**Finding the pressure that sets the lattice parameter a of Te (P3_121)**

The target is a lattice parameter a of 4.3972 Å for Te (P3_121), with a tolerance of 0.0100 Å. The pressure is varied, and each setting is calculated with PBE+rVV10L in VASP. Only the values 0, 1.5, 3 and 4.5 GPa can be sampled in the calculations.

The first run, at 1.5 GPa, gives 4.2968 Å. The last value was too low. It is known that pressure usually shortens the lattice parameters. This points to 0 GPa as the next setting. The run gave 4.3965 Å. The result is within the tolerance, so the search stops. In total we made two runs.